Sought: the biaxial strain in the (010) plane that brings the band gap of MgWO4 (P2/c) to 3.634 eV, within 0.005 eV. Each run uses r2SCAN in GPAW. Runs are restricted to -3, -2, -1 and 0 %, and the search is confined to these settings.

The search begins at 0 %, with a result of 3.737 eV. The opening run, at the extreme setting, gave a value above the target. That leaves settings on a single side, and -1 % came next, with a result of 3.729 eV. The last step went the right way but not far enough, so -2 % comes next. It gives 3.694 eV. Drawing a straight line through the last two results puts the target near -3.7 %. The run at -3 %, the nearest setting, gives 3.636 eV. This is within the tolerance. The search is complete after four runs.